### The band gap of crystals of four elements and the search for a match

Which of 12 crystals of four elements comes to a band gap of 2.68 eV, within 0.10 eV, is found by calculating the candidates one after another with GLLB-SC in GPAW. Before these calculations, each structure was relaxed with another method, PBE. The following table shows the mean atomic mass of each candidate, a property available before the search begins.

| candidate | mean atomic mass (u) |
|---|---|
| NaGaSi2O6 (C2/c) | 24.49 |
| Ba2Hf2SO5 (Pmmm) | 74.37 |
| Al2Ga3In3N8 (Pm) | 44.98 |
| MgCd3SeS3 (P3m1) | 67.09 |
| Be2Cd2TeSe3 (Pmm2) | 75.92 |
| Ge3TeSeS (P3m1) | 76.09 |
| Ge2SnTeS2 (P3m1) | 75.95 |
| SiGe4SnN8 (I-4) | 39.24 |
| Mg2Zn3Hg3S8 (P3m1) | 68.94 |
| ZnPbSeS (P3m1) | 95.90 |
| Zn5CdSe3S3 (P3m1) | 64.37 |
| Y6ScGaN8 (C2/m) | 47.51 |

For crystals of four elements, earlier results suggest a useful rule: where the mean atomic mass is higher, the band gap is mostly smaller. This helps decide which candidate to try. Starting with Zn5CdSe3S3, we find a band gap of 2.14 eV. Too low, so we move to a lower mean atomic mass. The choice is Al2Ga3In3N8, whose mean atomic mass is 44.98 u, and its result is 1.94 eV. Against expectation, the result for Al2Ga3In3N8 is further from the target than before. The mean atomic mass is only part of the story, and the search proceeds. Since the value falls short, the search moves to SiGe4SnN8, whose mean atomic mass of 39.24 u is lower. It gives 2.71 eV. That result lies within the tolerance, which makes this crystal the one being sought. The search ends after three runs.